### Finding the biaxial strain in the (001) plane that sets the mean nearest-neighbour distance of HfTi3Si2Ge2 (Pm)

Which biaxial strain in the (001) plane brings the mean nearest-neighbour distance of HfTi3Si2Ge2 (Pm) to 2.547 Å? We accept results within 0.002 Å. Each run is done with VASP 6.6.1 at the r2SCAN level. The list of possible settings is fixed: -2.25, -1.5, -0.75 and 0 %. Runs at other settings are not possible.

At -2.25 %, the first calculation gives 2.510 Å. So far the result is too low. From physics, stretching a crystal usually moves its atoms apart. The next setting is chosen on the side this points to. -1.5 % gives 2.522 Å. A straight line through the last two points hits the target near +0.06 %. Running at 0 %, the closest setting, gives 2.547 Å. The result falls within the tolerance. The search is done, with three runs in total.